Calculations with PBEsol in VASP were used to locate the strain along [100] under uniaxial stress at which the uniaxial stress of Zn4TeSe2S (Pmm2) came to -1.61 GPa, within 0.20 GPa. Only the settings -2, -1, +1 and +2 % were available for the calculations.

The starting point was -1 %, with a result of -0.87 GPa. The value obtained so far was too high. Since more stretching needs more tensile stress, the search moved to -2 %, which gave -1.73 GPa. The result was accordingly accepted as matching the target of -1.61 GPa, and the search was stopped. Exactly -1.61 GPa would be reached at about -1.86 %, as estimated by interpolation between the runs.